The question was which of these 11 crystals that contain rubidium has a mean nearest-neighbour distance of 3.5453 Å, give or take 0.0400 Å. I ran the candidates one by one with SevenNet-l3i5+D3(BJ) in SevenNet 0.13.0. Each candidate's mean atomic mass was already available:

| candidate | structure | mean atomic mass (u) |
|---|---|---|
| Rb2KAsCl5F | I4mm | 48.1 |
| Rb2KAsF6 | Fm-3m | 39.9 |
| Rb2NaScF6 | Fm-3m | 35.3 |
| Rb2S | P6_3/mmc | 67.7 |
| Rb2Sn2O3 | R-3m | 65.2 |
| Rb2AlAuF6 | Fm-3m | 50.9 |
| CsRbSnF6 | P-3m1 | 50.1 |
| RbY2AgF8 | P2_1/m | 43.6 |
| RbBr | CsCl type | 82.7 |
| Rb2PdCl6 | Fm-3m | 54.5 |
| CsRbNaScF6 | F-43m | 40.0 |

Earlier results for crystals that contain rubidium show that those with a higher mean atomic mass mostly have a larger mean nearest-neighbour distance. I used that to pick the next candidate.

The first run was for Rb2PdCl6. It gave a mean nearest-neighbour distance of 2.6022 Å. Too low. Next was RbBr, with a higher mean atomic mass of 82.7 u. The result was 3.5635 Å. RbBr hits the target at 3.5635 Å, after two runs.